I searched 12 crystals of space group R-3c for an electronic permittivity of 3.01, allowing 0.20. The calculations were made with PBEsol in VASP 6.6.1, one candidate after another. As a starting point, here are the band gaps of the candidates from earlier calculations.

| candidate | band gap (eV) |
|---|---|
| CdCS3 | 0.6 |
| InF3 | 4.1 |
| ScBSe3 | 0.8 |
| AgNO3 | 1.5 |
| ScBO3 | 4.2 |
| ScBS3 | 1.3 |
| CaCO3 | 5.0 |
| YGaO3 | 4.1 |
| MgGeO3 | 2.5 |
| LiAsO3 | 2.4 |
| LiPO3 | 3.7 |
| NaNO3 | 3.0 |

For crystals of space group R-3c, earlier results indicate that the electronic permittivity is mostly lower where the band gap is larger. The choice of candidates followed this. For CdCS3, the first candidate, the result was 7.93. As the value was too high, I moved to LiPO3, whose band gap of 3.7 eV is larger. It gave 2.96. This is the crystal I was looking for, so the search ends here.